# Which of the films that contain chlorine has the ionisation energy we need

The question was which of 10 films that contain chlorine has an ionisation energy of 3.589 eV, to within 0.070 eV. I calculated the ionisation energy for one candidate at a time with PBE0@PBE in GPAW. The crystal structures themselves come from an earlier relaxation with r2SCAN. The table below gives the band gap for each candidate, taken from earlier calculations.

```
candidate         crystal structure    film  band gap (eV)
NaCl(001)                 rock salt  11.2 Å            7.1
BaClF(100)                   P4/nmm   8.7 Å            7.0
Na3BrCl2(110)                I4/mmm  11.4 Å            6.7
Ba2TlPCl2(11-20)              P-6m2   8.9 Å            1.9
AgCl(001)                 rock salt  16.3 Å            3.2
CsClO4(001)                   F-43m  12.1 Å            8.1
BaCl2(001)                     Pnma   4.7 Å            7.8
Rb2SnCl6(111)                 Fm-3m  11.7 Å            4.8
Cs2TeCl6(111)                 Fm-3m  12.0 Å            4.2
Li3ICl2(110)                 I4/mmm   8.2 Å            6.6
```

Within films that contain chlorine, earlier results point to a higher ionisation energy for those with a larger band gap in most cases, so I used that as a guide.

I started with Rb2SnCl6(111), which came out at 8.293 eV.

Being above the target, this pointed towards a smaller band gap, so I took Ba2TlPCl2(11-20) next, with a band gap of 1.9 eV, and got 3.590 eV.

This crystal fits the target, so no further candidates needed checking.